### Tuning the band gap of Ba2ZrTiO6 (Fm-3m) by pressure

This entry seeks the pressure at which Ba2ZrTiO6 (Fm-3m) has a band gap of 2.41 eV. A deviation of 0.01 eV is accepted. The runs use PBE in Quantum ESPRESSO 7.5. Only the settings 0, 5, 10 and 20 GPa are available for runs.

Run one is at 10 GPa. It gives 2.47 eV. The value is too high. One run gives no direction. The second run, at 0 GPa, yields 2.33 eV. The last two runs define a straight line. It meets the target at about 5.7 GPa. At 5 GPa, the nearest setting, the value is 2.40 eV. The result matches the target of 2.41 eV within the tolerance. The search stops after three runs.